This search goes through 13 crystals of two elements looking for a band gap of 5.964 eV (tolerance 0.300 eV). Each candidate is calculated on its own, using PBE+D3 in Quantum ESPRESSO. Before these calculations, all structures had been relaxed with PBEsol.

For guidance, the mean atomic mass of each candidate, already known:

| candidate | structure | mean atomic mass (u) |
|---|---|---|
| In7Sb | P-6m2 | 115.69 |
| SiO2 | P3_121 | 20.03 |
| CO2 | C2 | 14.67 |
| CdS | zinc blende | 72.23 |
| LuF3 | P-3m1 | 57.99 |
| SnSe2 | I-42d | 92.22 |
| Ge3C | P3m1 | 57.48 |
| BAs | wurtzite | 42.87 |
| GaP | R-3m | 50.35 |
| LaMg3 | Fm-3m | 52.96 |
| Ge3N4 | Fd-3m | 39.13 |
| CO2 | P6_222 | 14.67 |
| GaP | rock salt | 50.35 |

Among crystals of two elements, a higher mean atomic mass mostly goes with a smaller band gap in earlier results. We use that to guide the choice.

Starting with Ge3C: 0.000 eV.

That falls short. Trying a lower mean atomic mass with CO2 (C2) (14.67 u) gives 7.590 eV.

A straight line through the last two results puts the target at a mean atomic mass of about 23.84 u. Of those left, SiO2 (20.03 u) is closest, and it gives 5.842 eV.

This is the crystal we were looking for, found after three runs.